**Finding the pressure that gives Nb2W2Mo3 (R3m) a target volume per atom**

We want to find the pressure at which Nb2W2Mo3 (R3m) has a volume per atom of 15.83 Å³, to within 0.06 Å³, using PBEsol in VASP. Because runs can only be done at 0, 5, 10 and 20 GPa, the question has to be settled at one of these settings.

The search begins at 0 GPa, where the value is 16.44 Å³.
Our current value is too high. Physics points the way here: pressure lowers the volume per atom. Following that, we moved to 5 GPa and obtained 16.11 Å³.
From a straight line through the previous two points, the target should lie at roughly 9.2 GPa. Running at the nearest setting, 10 GPa, gives 15.81 Å³.
That is close enough to the target of 15.83 Å³, and no further runs are needed.

For reference, all of these runs are collected here in the order in which they were made.

| pressure (GPa) | volume per atom (Å³) |
|---|---|
| 0 | 16.44 |
| 5 | 16.11 |
| 10 | 15.81 |